### Searching point defects in crystals that contain lead for a given change in volume per atom

Task: among 10 point defects in crystals that contain lead, find one with a change in volume per atom of −1.0 %, within 0.2 %. The change in volume per atom is calculated one candidate at a time with PBE in SIESTA.

Below, the distance to the site's neighbours of each candidate, taken from earlier calculations.

```
candidate  crystal structure                                         defect  mean distance to neighbours (Å)
MgPbSeS                  R3m                      P-doped, cell of 28 atoms                           2.7478
TiNbPb2O6             P4/mmm                                        16.7% N                           2.2339
NbAlPb2O6             P4/mmm                                        16.7% F                           2.0228
BaZr2PbO6               Pmm2                                       8.33% Cl                           2.5477
HfSnPb2O6               Amm2                                        16.7% N                           2.1856
PbSe                  I4/mmm  25% Au, +1% biaxial strain in the (001) plane                           3.0748
SnPbTe2                 R-3m                                         25% Sb                           3.2226
Pb2SeS                P4/nmm                                          25% P                           3.0330
Ba2HfPbO6             P4/mmm                     Sb-doped, cell of 40 atoms                           2.0694
PbO2                P4_2/mnm                      N-doped, cell of 24 atoms                           2.2990
```

For point defects in crystals that contain lead, a larger distance to the site's neighbours has mostly come with a smaller change in volume per atom in earlier results, and the choice uses this.

A first run on PbSe with 25% Au returns a change in volume per atom of −4.0 %.

Too low. A crystal with a smaller distance to the site's neighbours comes next: BaZr2PbO6 with 8.33% Cl, at 2.5477 Å. It gives 4.8 %.

A straight line through the last two results puts the target at a distance to the site's neighbours of about 2.8951 Å. Closest among those left is Pb2SeS with 25% P (3.0330 Å), which gives −1.0 %.

The search ends here, after three runs. This crystal is the one sought.